### Finding the strain along [0001] under uniaxial stress that gives Si3Ge5 (P3m1) a chosen band gap

Using r2SCAN in VASP 6.6.1, we look for the strain along [0001] under uniaxial stress that brings the band gap of Si3Ge5 (P3m1) to 0.20 eV, within 0.02 eV. Calculations are available at -3.6, -2.4, -1.2 and 0 % and at no other settings.

As a starting point, we take 0 %. The result is 0.56 eV. The first run used a setting at one end of the range, and its value came out too high. Only settings on one side remain, so the next run uses -1.2 %. It gives 0.51 eV. We are closer now, but not yet there. Going further in the same direction, to -3.6 %, yields 0.19 eV. With this result close enough to 0.20 eV, the search ends after three runs. Between the runs, an interpolation gives about -3.52 % as the point where the value equals 0.20 eV exactly.